## Adjustment of strain along [100] under uniaxial stress to reach a target transverse strain in TaNb3P4 (C2)

Calculations with PET-OMAD-S in UPET are used to find the strain along [100] under uniaxial stress at which the transverse strain of TaNb3P4 (C2) comes to -0.24 %, to within 0.05 %. Calculations are available only at -2, -1, +1 and +2 %.

The search begins at +2 %, where the result is -0.46 %.
A crystal that is stretched in one direction usually shrinks across it, as is known. As the value so far is too low, the search continues with -1 %, which produces 0.27 %.
A linear estimate from the last two runs places the target at about +1.1 %. The run is made at +1 %, the nearest available setting, and gives -0.24 %.
With this result inside the tolerance, the search is complete after three runs.